## Search over share of P replaced by N for a set volume per atom of GaP (zinc blende)

The volume per atom of GaP (zinc blende) should come to 15.13 Å³ (tolerance 0.40 Å³). The share of P replaced by N is varied, and each setting is calculated with PET-OMAD-S in UPET. The available settings are 0, 25, 50, 75 and 100 %, and no others can be run.

First run at 100 %: 11.38 Å³. With the first run at the end of the range and the result too low, the search can only go one way. 50 % comes next and gives 15.35 Å³. This meets the target of 15.13 Å³. Search ends. Between the runs, the exact value of 15.13 Å³ would be hit at roughly 52.8 %.